For Al2CdS4 (I-4), the goal is a density of 3.429 g/cm³ within 0.020 g/cm³, and the pressure that gives it is sought through PBEsol calculations in SIESTA. The available settings were limited to 0, 2, 4 and 6 GPa.

Starting at 0 GPa, the calculation gives 3.166 g/cm³. So far the result is too low, and because pressure raises the density, the search moves to 2 GPa. There the calculation gives 3.305 g/cm³.

From a linear estimate through the last two runs, the target lies near 3.8 GPa, so the next run is at 4 GPa, the closest setting available. It gives 3.427 g/cm³. This is within the tolerance, and the search ends after three runs.